Finding the biaxial strain in the (001) plane at which SiC3 (P-4m2) reaches a target mean nearest-neighbour distance

The task is to tune the biaxial strain in the (001) plane for SiC3 (P-4m2) until its mean nearest-neighbour distance is 1.7161 Å, give or take 0.0020 Å. Each run is a PET-MAD-S 1.6+D3(BJ) calculation in UPET 0.3.1. Runs are possible only at 0, +1.5, +3 and +4.5 %.

First run: 0 %. Result: 1.6860 Å. The current result is too low. We know that stretching a crystal usually moves its atoms apart. So we move to +3 %. The result there is 1.7160 Å. This meets the target of 1.7161 Å. The search took two runs.